### Finding the pressure that gives Al3Ga3Cu2 (P-4m2) the wanted density

I looked for the pressure that brings the density of Al3Ga3Cu2 (P-4m2) to 6.0 g/cm³, within 0.1 g/cm³, using PBEsol in GPAW. Runs are limited to 0, 5, 10 and 20 GPa, and no other settings are available.

The first run, at 0 GPa, gives 5.8 g/cm³. The current value is too low, and pressure raises the density. That makes 10 GPa the sensible next step. It gave 6.3 g/cm³. A straight-line fit to the last two runs points to about 4.0 GPa. The nearest setting is 5 GPa, with a result of 6.0 g/cm³. This one is inside the tolerance, which ends the search.